Calculations with tblite at the GFN1-xTB level were used to find the strain along [0001] under uniaxial stress for which the density of Ru (hcp) lies within 0.010 g/cm³ of 12.016 g/cm³. I could run the calculations only at the following settings: -2, -1, 0, +1 and +2 %.

My first calculation was made at 0 % and gave 11.941 g/cm³. It is known that stretching a crystal usually lowers its density. Because the current value was too low, this pointed to −2 % as the next setting, and the run there gave 12.072 g/cm³. From a straight line through the previous two runs, I estimated about −1.1 %. The nearest setting available was −1 %, where the value came out as 12.009 g/cm³. Since this value lies within the tolerance, no further runs were needed, and the search took three runs in total.